I looked for the biaxial strain in the (001) plane at which Li2O (antifluorite) has an isotopically pure lattice thermal conductivity at 300 K of 14.41 W/(m K), allowing 0.50 W/(m K) either way, and used PET-OMAD-S in UPET 0.3.1 for every run. The available settings are -2, -1, 0, +1 and +2 %. No runs are possible between or beyond these values.

I began with a run at 0 % and got 18.39 W/(m K).

The result lies above the target, but one run says nothing about the direction, so I added a run at −1 %. That gave 21.59 W/(m K).

Following a straight line through the last two runs leads to about +1.2 %. The nearest available setting, +1 %, gave 16.31 W/(m K).

The last two runs put the target at about +1.7 % on a straight line. At +2 %, the nearest available setting, I got 14.17 W/(m K).

Since this lies within the tolerance, no further runs were needed. The search took four runs in total.